Here we ask which of 10 crystals that contain sulfur comes within 0.0400 eV/atom of a formation energy of -0.3698 eV/atom. Calculations with SevenNet-l3i5 in SevenNet 0.13.0 are run for one candidate after another. From earlier calculations, we already know the volume per atom of each candidate. The table below lists these values.

```
candidate    structure  volume per atom (Å³)
ZnGa2S4            I-4                 21.60
CdSO4           Pmn2_1                 13.12
Na3Bi2PS6        P-3m1                 22.61
LiMn4CuS8        F-43m                 16.61
YTaPb2S6          C2/m                 24.74
TiNb3S8           C2/m                 20.45
ZnHg2Se2S           Cm                 26.96
InBSF4           F-43m                 13.75
Zn3Cd2Te2S3        R3m                 26.27
GePb2S3          P-3m1                 24.76
```

Earlier results show that, for crystals that contain sulfur, the formation energy is mostly higher where the volume per atom is larger. This is the rule we use to pick candidates.

Starting with InBSF4, we find a formation energy of -1.8801 eV/atom.

The result is below the target. We therefore move to a larger volume per atom and try ZnHg2Se2S (26.96 Å³), which gives -0.3577 eV/atom.

This is the crystal we were looking for.